One at a time, 13 crystals that contain silver are calculated with r2SCAN in VASP until one reaches a mean nearest-neighbour distance of 2.9670 Å, within 0.0300 Å.

The table lists the known mean atomic mass of each candidate.

| candidate | structure | mean atomic mass (u) |
|---|---|---|
| Cs2TiAg2Te4 | P4_2/mcm | 116 |
| Na5Ag3Se4 | P-43m | 63 |
| TiAg3 | P4/mmm | 93 |
| KAgO | half-Heusler | 54 |
| ScAg3Bi2Se6 | P-3m1 | 105 |
| LaAg | CsCl type | 123 |
| Cu2AgRh | Heusler | 84 |
| CuAgHgGeSe4 | Aem2 | 95 |
| Cs3KTi2Ag4Te8 | Amm2 | 110 |
| BaAg2GeSe2S2 | Fmm2 | 81 |
| CuAg5As2S8 | C2 | 63 |
| Ag2Pd3Sn | C2/m | 109 |
| Ag4BC3 | P-6m2 | 60 |

In earlier results for crystals that contain silver, those with a higher mean atomic mass mostly have a larger mean nearest-neighbour distance. The choice of candidate follows this trend.

For Ag4BC3, the first candidate, the mean nearest-neighbour distance comes out as 2.0251 Å. This is too low, so the next candidate has a higher mean atomic mass: LaAg, at 123 u. It gives 3.3033 Å. The last two results, joined by a straight line, place the target at a mean atomic mass of about 106 u. ScAg3Bi2Se6, at 105 u, is nearest and gives 2.8544 Å. Drawing a straight line through the two latest points gives a mean atomic mass near 110 u, so Cs3KTi2Ag4Te8 (110 u) is next. It gives 2.9525 Å. This is the crystal the search was looking for.